**A crystal with a chosen substitution energy among lead-doped crystals**

There are 13 lead-doped crystals to choose from. We want one with a substitution energy of 2.226 eV, give or take 0.200 eV. We calculate one candidate at a time with PBEsol in VASP.

Earlier calculations give the distance to the site's neighbours for each candidate. They are listed in the table below.

```
candidate,crystal structure,defect,mean distance to neighbours (Å)
In5As2P3,Imm2,"Pb-doped, cell of 30 atoms",2.73
LaYO3,P3m1,"Pb-doped, cell of 30 atoms",2.28
MgZn2,P6_3/mmc,"Pb-doped, cell of 36 atoms",3.11
AuSb2,Pa-3,"Pb-doped, cell of 24 atoms",2.88
GaInAsN,P3m1,"Pb-doped, cell of 36 atoms",2.48
Ti3Ga,P6_3/mmc,"Pb-doped, cell of 24 atoms",2.89
La4InTe3,I4/mmm,"Pb-doped, cell of 32 atoms",3.22
GeSb2Te3Se,–,"Pb-doped, sheet, cell of 28 atoms",3.14
TaNbC2,P-6m2,"Pb-doped, cell of 36 atoms",2.50
Sr2HfSnO6,C2/m,"Pb-doped, cell of 40 atoms",2.14
Sc6FeSb2,P-62m,"Pb-doped, cell of 27 atoms",3.03
AlInCdO4,R3m,"Pb-doped, +1.5% biaxial strain in the (0001) plane, cell of 28 atoms",2.30
Al3BAs2P2,P3m1,"Pb-doped, cell of 32 atoms",2.60
```

I used a trend from earlier results for lead-doped crystals. In these, a larger distance to the site's neighbours mostly comes with a lower substitution energy.

We start with Pb-doped Sr2HfSnO6. The result is 2.952 eV.

This is too high. So we pick a crystal with a larger distance to the site's neighbours: Pb-doped AlInCdO4, with 2.30 Å. It gives 2.125 eV.

The value is close enough to 2.226 eV. This crystal is the answer.